**Screening crystals of space group C2 for a target band gap**

Using GPAW 26.7.0 with PBEsol, I went through 15 crystals of space group C2 one at a time to find one with a band gap of 3.97 eV, within 0.20 eV. For each candidate, the mean nearest-neighbour distance from earlier calculations is as follows.

```
candidate	mean nearest-neighbour distance (Å)
Nb6As5P	2.570
Na6HS2Cl	2.470
Cd2Cu2Ag2GeSnSe8	2.454
LaLuSi2O7	1.758
SiCO4	1.410
GaAg2BSe2S2	2.160
In2Ag2TeSe3	2.624
CdAu10Sn	2.858
SiGe2S6	2.187
Ga2In3As5	2.516
LaYTa2O8	1.978
Cu3Au2Sn	2.640
TaVP2	2.412
Si6GeSnO16	1.652
CsCdI2Br	3.054
```

Past results on crystals of space group C2 point one way. A larger mean nearest-neighbour distance usually comes with a smaller band gap, and that helps decide what to try.

Candidate 1 is Cu3Au2Sn, with a band gap of 0.00 eV. The result is below the target, so the next candidate should have a smaller mean nearest-neighbour distance. Si6GeSnO16 has 1.652 Å and comes out at 3.93 eV. So this crystal is the one, and no further candidates need checking.